**Searching crystals that contain germanium for a target volume per atom**

Among 11 crystals that contain germanium, the aim is to find a crystal with a volume per atom of 14.80 Å³, within 0.80 Å³. The calculations use PET-OMat-S in UPET and treat one candidate at a time.

The following table lists the candidates and their mean atomic masses, which are already known.

```
candidate            mean atomic mass (u)
Fe2CoGe (F-43m)                        61
Ag2HgGeTe3Se (Aem2)                   119
Fe6SiGeSn (P-6)                        62
BeCu2GeTe4 (I-4)                       90
Cs3NbAl2Ge3 (P-62m)                    85
HfCo6Si2Ge4 (P-6m2)                    68
Si3Ge5 (Pm)                            56
Si2GeC2 (Cm)                           31
TmFe2SiGe (I4mm)                       76
TiSiGe (P2)                            50
Pt2SiGe (Pmma)                        123
```

For crystals that contain germanium, earlier results indicate that the mean atomic mass and the volume per atom tend to rise together: a higher mean atomic mass mostly means a larger volume per atom. The choice of candidates follows this.

The search starts with Si3Ge5, which gives a volume per atom of 22.39 Å³.

This is too high, so a crystal with a lower mean atomic mass is next: Si2GeC2, whose mean atomic mass is 31 u. It gives 12.50 Å³.

This is too low, so a crystal with a higher mean atomic mass is next: TiSiGe, whose mean atomic mass is 50 u. It gives 15.16 Å³.

The search ends here, as this crystal is the one that was looked for.